At which biaxial strain in the (0001) plane does the strain normal to the plane of MoTeSe (P6_3mc) reach 0.5 %, to within 0.1 %? We answer this with PET-OMat-S+D3(BJ) calculations in UPET. The set of possible settings is limited to -1, -0.5, +0.5 and +1 %.

We start at +1 % and obtain −0.4 %. The current result is too low. We know that a crystal that is stretched in a plane usually gets thinner across it, so we move to +0.5 %, and the value there is −0.2 %. A linear estimate from the last two runs puts the target near −1.25 %. We run at −1 %, the closest setting available, and get 0.5 %. This result is close enough to 0.5 %, so we stop here.